This experiment searches 8 selenium-doped crystals that contain chlorine for a substitution energy of 3.62 eV, allowing 0.07 eV either way. Each candidate is calculated separately with MACE-MPA-0+D3(BJ), using MACE. For each candidate, the table lists the change in volume per atom obtained in earlier calculations.

<table>
<tr><th>candidate</th><th>crystal structure</th><th>defect</th><th>change in volume (%)</th></tr>
<tr><td>ZrI2Cl2</td><td>P2/c</td><td>Se-doped, cell of 30 atoms</td><td>-0.67</td></tr>
<tr><td>ZrNCl</td><td>R-3m</td><td>Se-doped, cell of 24 atoms</td><td>1.82</td></tr>
<tr><td>LiCl</td><td>rock salt</td><td>Se-doped, cell of 54 atoms</td><td>2.39</td></tr>
<tr><td>CuBiSCl2</td><td>Cmcm</td><td>Se-doped, cell of 30 atoms</td><td>1.01</td></tr>
<tr><td>LiInAsCl</td><td>R3m</td><td>Se-doped, cell of 28 atoms</td><td>-0.07</td></tr>
<tr><td>Ba2BrClF2</td><td>P4mm</td><td>Se-doped, cell of 24 atoms</td><td>1.32</td></tr>
<tr><td>ZrCl4</td><td>P2/c</td><td>Se-doped, cell of 30 atoms</td><td>0.70</td></tr>
<tr><td>MgCl2</td><td>CdI2 type</td><td>Se-doped, +1% biaxial strain in the (0001) plane, cell of 54 atoms</td><td>2.05</td></tr>
</table>

A guide for the search comes from earlier results for selenium-doped crystals that contain chlorine. Within this group, a larger change in volume per atom mostly goes with a higher substitution energy.

Candidate 1 is Se-doped ZrCl4, giving 2.57 eV.

The value is too low, so the search turns to a larger change in volume per atom: Se-doped ZrNCl, at 1.82 %, gives 1.85 eV.

This runs against the rule of thumb: the result for Se-doped ZrNCl lies further from the target. The change in volume per atom is therefore not the only thing that matters, and the search proceeds. Because the last result falls short of the target, Se-doped LiCl is taken next for its larger change in volume per atom of 2.39 %. Its result is 3.65 eV.

The result for Se-doped LiCl, 3.65 eV, meets the target, and the search ends there after three runs.